Using PBE in VASP, I calculate the band gap of 10 films that contain aluminium one by one until one comes to 1.059 eV, within 0.060 eV.

From earlier calculations I already know the mean nearest-neighbour distance of every candidate:

\begin{tabular}{lrrr}
\hline
candidate & crystal structure & film & mean nearest-neighbour distance (Å) \\
\hline
AlInBAs3(11-20) & P3m1 & 3.9 Å & 2.26 \\
TiAlCo2(110) & – & 8 Å, Al at the surface & 2.47 \\
AlGa2AsP2(010) & – & 12 Å, As at the surface & 2.37 \\
ScAl4N5(10-10) & – & 14 Å, Sc at the surface & 1.91 \\
Al2SbAs(100) & P-4m2 & 19.1 Å & 2.56 \\
Al2BiAs(11-20) & R3m & 8.6 Å & 2.55 \\
AlGa2As2P(010) & Imm2 & 8.0 Å & 2.41 \\
Al4Ni3(001) & C2/m & 13.7 Å & 2.40 \\
Al4SbAs3(11-20) & R3m & 10.4 Å & 2.49 \\
Al3In(110) & Pmmm & 4.8 Å & 2.91 \\
\hline
\end{tabular}

In earlier results for films that contain aluminium, the mean nearest-neighbour distance and the band gap mostly move in opposite directions: a larger mean nearest-neighbour distance usually means a smaller band gap. I let this guide the search. For Al2SbAs(100), the first candidate, I get a band gap of 0.630 eV. Since the value is too low, I move to AlGa2AsP2(010), whose mean nearest-neighbour distance is smaller at 2.37 Å. The result is 1.100 eV. That fits 1.059 eV within the tolerance, and the search ends after two runs.